We want the biaxial strain in the (001) plane at which MnAl2Co (P4/mmm) has a mean nearest-neighbour distance of 2.519 Å. A deviation of up to 0.002 Å is acceptable. The calculations use SevenNet-0 in SevenNet 0.13.0. Only the settings -2.4, -1.2, 0, +1.2 and +2.4 % are open to us.

We begin at 0 %. The result is 2.509 Å.

So far the value is too low. We know that stretching a crystal usually moves its atoms apart. The search therefore moves to +1.2 %. The result is 2.519 Å.

The target was 2.519 Å. This result lies within the tolerance, so we stop after two runs.